For InAuSn (Amm2), we look for the strain along [001] under uniaxial stress at which the uniaxial stress equals 0.59 GPa within 0.10 GPa. Each run uses r2SCAN in VASP. We can run the calculation only at -2, -1, +1 and +2 %.

At -2 %, the starting point, the calculation yields -0.91 GPa. The value so far is too low. Since more stretching needs more tensile stress, the next run moves to -1 %, which gives -0.51 GPa. The last two runs, joined by a straight line, point to roughly +1.8 %. We choose +2 %, the nearest available setting, and find 1.06 GPa. From a linear estimate through the last two points, the target lies at about +1.1 %. At +1 %, the closest available setting, the calculation gives 0.53 GPa. The value falls within the tolerance, which concludes the search.